In this example we search 11 crystals of space group P3m1 that contain arsenic for one with a mean nearest-neighbour distance of 2.46 Å, within 0.03 Å. Each candidate's mean nearest-neighbour distance is calculated in turn with PET-OMAD-S in UPET.

For every candidate we already know the mean atomic mass, as shown in the following table.

| candidate | mean atomic mass (u) |
|---|---|
| AlGa2AsP2 | 50.5 |
| In6SbAs2P3 | 87.8 |
| Al4AsN3 | 28.1 |
| B4AsN3 | 20.0 |
| ZnSiAsP | 49.8 |
| Al3As2P | 43.6 |
| AlIn5As3P3 | 76.6 |
| Ga2BSbAs2 | 70.3 |
| Ga4AsN3 | 49.5 |
| ScGa2B3As6 | 55.5 |
| In2SbAs | 106.6 |

Among crystals of space group P3m1 that contain arsenic, a higher mean atomic mass has mostly gone with a larger mean nearest-neighbour distance in earlier results, and this helps us decide what to try next.

1. The search starts with In6SbAs2P3, for which we obtain 2.59 Å.
2. The result is above the target, so the next candidate should have a lower mean atomic mass. We choose AlIn5As3P3, with 76.6 u, and get 2.54 Å.
3. The last two results define a straight line that reaches the target at a mean atomic mass of about 58.7 u. ScGa2B3As6, with 55.5 u, is the closest of the remaining crystals, and it gives 2.22 Å.
4. If we draw a straight line through the last two results, the target falls at a mean atomic mass of roughly 71.3 u. The closest remaining candidate is Ga2BSbAs2 (70.3 u), which gives 2.29 Å.

Here the search finishes, and it has not turned up the crystal we wanted. Based on our results and on the rule used to choose candidates, a mean atomic mass between 70.3 u and 76.6 u would be expected, but none of the candidates still untried has one. Of everything we computed, AlIn5As3P3's value of 2.54 Å was the closest.